Volume per atom of Cr4AlCuS8 (F-43m) as a function of pressure

Cr4AlCuS8 (F-43m): vary pressure until the volume per atom is 16.66 Å³ (tolerance 0.09 Å³). Calculated with SevenNet-0 using SevenNet. Runs are available only at 0, 3, 6, 9 and 12 GPa.

Initial setting 0 GPa, result 17.66 Å³. Value so far is too high. Since pressure lowers the volume per atom, the next setting is 3 GPa, which gives 17.10 Å³. A line through the last two results gives about 5.4 GPa. Nearest setting is 6 GPa, result 16.60 Å³. This is within the tolerance around the target of 16.66 Å³, so the search ends here after three runs.

Run list, in order of execution:

| pressure (GPa) | volume per atom (Å³) |
|---|---|
| 0 | 17.66 |
| 3 | 17.10 |
| 6 | 16.60 |